## Screening crystals of space group R-3m that contain molybdenum for a chosen volume per atom

We search 10 crystals of space group R-3m that contain molybdenum for one with a volume per atom of 14.724 Å³, within 0.200 Å³. Each candidate is calculated separately with PBE in VASP.

The mean atomic mass of each candidate is already known:

```
candidate  mean atomic mass (u)
FeMo                         76
RhMo                         99
CuMo                         80
V6FeMo6                      72
Ti4MoN5                      36
TaMo3N4                      66
CoNiMo4                      84
CoMo3                        87
TaMoB2                       75
V2Co7Mo4                     69
```

Earlier results show a trend for crystals of space group R-3m that contain molybdenum. A higher mean atomic mass usually comes with a larger volume per atom. We choose candidates with this in mind. For TaMo3N4, the first candidate, the volume per atom is 10.385 Å³. This is too low, so we pick a crystal with a higher mean atomic mass: CoMo3, at 87 u. It gives 14.714 Å³. That matches 14.724 Å³. The search ends after two runs.